## Selection of a crystal by formation energy from crystals of 5 elements

The aim was to find which of 13 crystals of 5 elements had a formation energy of -0.528 eV/atom, within 0.080 eV/atom. The formation energy was calculated for one candidate at a time with PBEsol in the unnamed code.

Values of volume per atom for all candidates were available from earlier calculations and are tabulated below.

| candidate | volume per atom (Å³) |
|---|---|
| LaNbPb2S5O (Pmm2) | 25.235 |
| Al3GaSb2AsP (Pm) | 25.017 |
| Li4Hg2SiGeO8 (Pm) | 11.530 |
| Al3Ga2In4Sb3As6 (Cm) | 27.096 |
| MgZnCd2Te3Se (P1) | 30.617 |
| Sr5CaGeSnO2 (Amm2) | 24.952 |
| Zn2Cd2TeSe2S (P3m1) | 25.656 |
| AlGa2InSb3As (Pm) | 28.562 |
| LaNbPb2S2O4 (Pmm2) | 20.713 |
| ScAlGa4In2O12 (P1) | 11.197 |
| BaSrZrHfO6 (P4/nmm) | 14.236 |
| Li2ZnGeTe2Se2 (P1) | 25.891 |
| MgAg2SnTe3S (Cc) | 29.891 |

Earlier results for crystals of 5 elements showed that those with a larger volume per atom mostly had a higher formation energy. This trend guided the choice of candidates. The first candidate was AlGa2InSb3As, with a calculated formation energy of -0.105 eV/atom. Since the value exceeded the target, Zn2Cd2TeSe2S was chosen for its smaller volume per atom of 25.656 Å³. Its result was -0.534 eV/atom. It matched -0.528 eV/atom within the tolerance, which identified it as the crystal looked for. The search took two runs.